CoPt3Si3Ge (Pm): setting the density by biaxial strain in the (010) plane

This section looks for the biaxial strain in the (010) plane that brings the density of CoPt3Si3Ge (Pm) to 11.38 g/cm³ within 0.01 g/cm³. Each run is a MACE-MPA-0 calculation in MACE. Calculations are limited to this set: -2.4, -1.6, -0.8 and 0 %.

We start at 0 % and get 11.25 g/cm³.

We know that stretching a crystal usually lowers its density. With the current value too low, that points towards -0.8 %, and the run there gives 11.31 g/cm³.

A linear estimate from the last two runs points to about -1.73 %. We take -1.6 %, the closest available setting, and get 11.38 g/cm³.

The result lies within the tolerance, which completes the search.